**A target band gap among crystals of three elements**

Which of 12 crystals of three elements has a band gap of 5.2 eV, within 0.2 eV? We calculated the band gap one candidate at a time with PBE+rVV10L in VASP. The geometries used here come from earlier relaxations with PBE.

The table gives the known mean atomic mass of every candidate.

```json
[
  {"candidate": "PdPtSi2", "structure": "Pmn2_1", "mean atomic mass (u)": 89.42},
  {"candidate": "LaAlO3", "structure": "cubic perovskite", "mean atomic mass (u)": 42.78},
  {"candidate": "HfGe2N4", "structure": "P2_1/m", "mean atomic mass (u)": 54.25},
  {"candidate": "ZrNiSi2", "structure": "Pmn2_1", "mean atomic mass (u)": 51.52},
  {"candidate": "SiSnC2", "structure": "P-4m2", "mean atomic mass (u)": 42.70},
  {"candidate": "TaNbN2", "structure": "P-6", "mean atomic mass (u)": 75.47},
  {"candidate": "CaClF", "structure": "P4/nmm", "mean atomic mass (u)": 31.51},
  {"candidate": "HfSnS4", "structure": "Imma", "mean atomic mass (u)": 70.91},
  {"candidate": "Zn6SeS5", "structure": "P3m1", "mean atomic mass (u)": 52.63},
  {"candidate": "Si3CO8", "structure": "Fmm2", "mean atomic mass (u)": 18.69},
  {"candidate": "ZnSiO3", "structure": "C2/m", "mean atomic mass (u)": 28.29},
  {"candidate": "B2PN", "structure": "P3m1", "mean atomic mass (u)": 16.65}
]
```

In earlier results for crystals of three elements, the band gap was mostly smaller where the mean atomic mass was higher. The search uses this as a guide.

A first calculation for HfSnS4 yields a band gap of 0.3 eV. The result is under the target, so the next choice was Si3CO8, with its lower mean atomic mass of 18.69 u. It gives 5.1 eV. That is close enough to the target, 5.2 eV, and the search ends with this crystal after two runs.